A search through crystals of space group P1 that contain oxygen for a wanted value of formation energy

We look for a crystal with a formation energy of −2.2822 eV/atom, give or take 0.0600 eV/atom, among 8 crystals of space group P1 that contain oxygen. The calculations use r2SCAN in GPAW and are done for one candidate at a time.

Before the search, we gather the volume per atom of each candidate from earlier calculations into a table.

| candidate | volume per atom (Å³) |
|---|---|
| Ge2SnS4O2 | 21.854 |
| Na4MgZnSi2O8 | 12.627 |
| Si3GeN4O2 | 12.385 |
| Ge2SnS5O | 23.523 |
| Ge2SnS2O4 | 17.801 |
| TiGe2S2O4 | 17.689 |
| ZrGe2S2O4 | 17.487 |
| Si2GeSnO8 | 16.589 |

We can be guided by a trend seen before in crystals of space group P1 that contain oxygen: those with a larger volume per atom mostly have a higher formation energy. We start with Na4MgZnSi2O8. The calculation gives −2.4689 eV/atom. The result is below the target. The next candidate should have a larger volume per atom, so we take Si2GeSnO8 (16.589 Å³) and obtain −2.2460 eV/atom. That matches the target of −2.2822 eV/atom, and the search is complete.